Among 12 crystals that contain arsenic, one with a transverse speed of sound of 2.602 km/s, within 0.040 km/s, was sought. Candidates were calculated one after another with PBEsol in the unnamed plane-wave code.

The mean nearest-neighbour distance of each candidate was known from earlier calculations and is listed below.

\begin{tabular}{lrr}
\hline
candidate & structure & mean nearest-neighbour distance (Å) \\
\hline
In6SbAs4P & Cm & 2.614 \\
Ga6SbAsP4 & Cm & 2.382 \\
Ca3Ag3AsP2 & P-62c & 2.733 \\
Zr4As3N & Pm-3m & 2.620 \\
AlTlAsP & Pmm2 & 2.465 \\
GaAlAs2 & P-4m2 & 2.454 \\
In5As2P3 & I-4m2 & 2.570 \\
Al2GaAsP2 & Cm & 2.379 \\
Ga3SbAsP & Imm2 & 2.456 \\
MgSn2As2 & R-3m & 2.769 \\
InAs & rock salt & 2.825 \\
In3AsP2 & I-4m2 & 2.565 \\
\hline
\end{tabular}

Earlier results for crystals that contain arsenic showed that those with a larger mean nearest-neighbour distance mostly had a lower transverse speed of sound. This trend guided the choice of candidates. For Al2GaAsP2, the first candidate, the result was 3.646 km/s. Too high. A larger mean nearest-neighbour distance was sought, and InAs, at 2.825 Å, gave 2.030 km/s. A straight line through the last two results put the target at a mean nearest-neighbour distance of about 2.667 Å. Of the remaining candidates, Zr4As3N came nearest (2.620 Å) and gave 3.212 km/s. A linear estimate from the last two results placed the target near a mean nearest-neighbour distance of 2.726 Å. The closest candidate left was Ca3Ag3AsP2, at 2.733 Å, which gave 2.886 km/s. The result lay above the target. The next candidate, MgSn2As2, had a larger mean nearest-neighbour distance (2.769 Å) and gave 2.238 km/s. The search ended without a match. Based on the results so far and the rule that guided the search, the wanted crystal was expected to have a mean nearest-neighbour distance between 2.733 Å and 2.769 Å, but no untried candidate fell in that range. The closest result was that of Ca3Ag3AsP2, at 2.886 km/s.